# Reaching a target lattice parameter a in Mo4Se3S5 (Pm) through the share of Se replaced by Te

The question is at which share of Se replaced by Te the lattice parameter a of Mo4Se3S5 (Pm) reaches 5.552 Å, within 0.007 Å. I answered it with PBE+D3(BJ) calculations in GPAW. We can run the calculations at 0, 33.3, 66.7 and 100 % and at no other setting.

The first run, at 66.7 %, gives 5.596 Å.
That is too high, and one run does not show which way to go, so the second run is at 0 %. It gives 5.531 Å.
A linear estimate from the last two points puts the target near 22 %. The closest setting that can be run is 33.3 %, and it gives 5.566 Å.
There is no setting between 0 % and 33.3 %, and the target of 5.552 Å sits between their results without either being within the tolerance. The closest is 33.3 %, giving 5.566 Å. A linear estimate for the target is about 20 %.